Task: find the pressure at which the density of CuScO2 (P-6m2) reaches 4.73 g/cm³ within 0.01 g/cm³, using PBE calculations in SIESTA 5.4.2. The available settings are 0, 2.5, 5 and 7.5 GPa, and no others.

The first run, at 7.5 GPa, gives 4.89 g/cm³. Value too high. Since pressure raises the density, next: 2.5 GPa, giving 4.74 g/cm³. This is within the tolerance of the target, so the search ends.